Band gap of In2AsP (P3m1) as a function of strain along [0001] under uniaxial stress

At which strain along [0001] under uniaxial stress does In2AsP (P3m1) reach a band gap of 0.145 eV, within 0.005 eV? Runs with PBE in FLEUR answer this. All structures were relaxed with PBEsol before these calculations. Only -1.5, -1, -0.5 and 0 % are open for calculation.

The first calculation, at -1 %, returns 0.210 eV.
Above target. One run does not show which way to go, so -0.5 % is tried next: 0.179 eV.
The last two runs put the target at about +0.05 % on a straight line. The closest setting, 0 %, gives 0.146 eV.
That meets the target of 0.145 eV within tolerance. Search closed after three runs.